I want to know at which biaxial strain in the (001) plane the volume per atom of ZrPtSi (half-Heusler) comes to 18.98 Å³, within 0.01 Å³. To find out, I run PBE calculations in SIESTA 5.4.2. For this question, I am limited to -1.5, -1, -0.5 and 0 %.

A run at 0 % comes first, and it yields 19.23 Å³.

My result is too high at this point. Since stretching a crystal usually gives it more volume, the next setting should be -1 %. It gives 19.06 Å³.

Fitting a straight line through the two latest runs, I estimate -1.47 %. At -1.5 %, the closest setting available, the value is 18.98 Å³.

With this I have reached 18.98 Å³ within the tolerance, after three runs in all.